Our target is an elastic constant C11 of 56.35 GPa, with a tolerance of 10.00 GPa, somewhere among 16 crystals that contain gallium. We calculate the candidates one by one with PBEsol in VASP.

We start from the volume per atom of the candidates, taken from earlier calculations and collected in the table below.

```
candidate	structure	volume per atom (Å³)
Ga4PN3	P-43m	13.329
MgGa2Se4	I-42m	24.694
ScGa2InO6	P3m1	11.568
GaBi	wurtzite	31.639
Ga5InP6	P3m1	20.922
MgGa2O4	spinel	10.452
GaBN2	P-4m2	8.358
ScGaN2	P4/mmm	10.470
HfGaAu	half-Heusler	19.684
Al2Ga3SbAs4	R3m	23.940
V2GaC	R-3m	11.718
Zn2GaCuS4	I-42m	18.760
Al2Ga2SbAs3	P-4m2	24.346
Li5GaTeN2	P4/mmm	15.437
TaGaRu2	Heusler	14.383
Rb2GaInSe4	I-42m	28.606
```

The search is guided by a trend seen in earlier results for crystals that contain gallium. Those with a larger volume per atom mostly have a lower elastic constant C11.

Our first calculation, for ScGaN2, gives an elastic constant C11 of 428.75 GPa. The result is above the target. We move to a crystal with a larger volume per atom, Rb2GaInSe4 at 28.606 Å³, and obtain 39.79 GPa. Too low, so we choose a smaller volume per atom. The next candidate is MgGa2Se4 (24.694 Å³), which gives 61.07 GPa. This is the crystal the search was looking for.